Among 9 crystals that contain iron, one with a density of 9.61 g/cm³, within 0.20 g/cm³, was sought. Candidates were calculated one after another with LDA, using GPAW. The candidates are listed below with their known mean atomic mass.

```
candidate	structure	mean atomic mass (u)
Nb4FeSi	P4/mcc	75.93
BaFe2As2	I4/mmm	79.77
BaZnFeH6	F-43m	29.40
BaMgFeH6	F-43m	24.84
MnFe2	CdI2 type	55.54
Fe3Cu	Cu3Au type	57.77
Fe3Si	Cu3Au type	48.91
FeNi3	Fm-3m	57.98
Ga2FeWGe2	P-4m2	87.40
```

For crystals that contain iron, earlier results indicated that the density was mostly higher where the mean atomic mass was higher. This rule guided the search.

BaMgFeH6 was calculated first. Its density was 4.05 g/cm³. The value lay below the target, so Ga2FeWGe2, with a higher mean atomic mass (87.40 u), followed. It gave 9.50 g/cm³. This crystal matched the target of 9.61 g/cm³, and the search was ended after two runs.